### Targeting a given band gap within crystals of space group P4/mmm that contain iodine

Among 9 crystals of space group P4/mmm that contain iodine, a crystal with a band gap of 0.57 eV, within 0.10 eV, was sought. The band gap was calculated for one candidate at a time with PBE+D3(BJ) in GPAW 26.7.0. Each candidate is listed below with its mean atomic mass, which was available before the search.

\begin{tabular}{lr}
\hline
candidate & mean atomic mass (u) \\
\hline
Rb5PI2 & 89.01 \\
K2CaH2I2 & 53.44 \\
Na3HI2 & 53.96 \\
CuI2 & 105.78 \\
CoI2 & 104.24 \\
K3HI2 & 62.02 \\
MnI2 & 102.91 \\
Rb3HI2 & 85.20 \\
Cs3HI2 & 108.92 \\
\hline
\end{tabular}

For crystals of space group P4/mmm that contain iodine, earlier results indicate that the band gap tends to be smaller when the mean atomic mass is higher. This was used to select the next candidate.

For K2CaH2I2, the first candidate, the calculated band gap is 3.48 eV. The value lies above the target. Rb5PI2, whose mean atomic mass is higher at 89.01 u, was calculated next and gives 0.52 eV. Rb5PI2 meets the target with 0.52 eV, after two runs.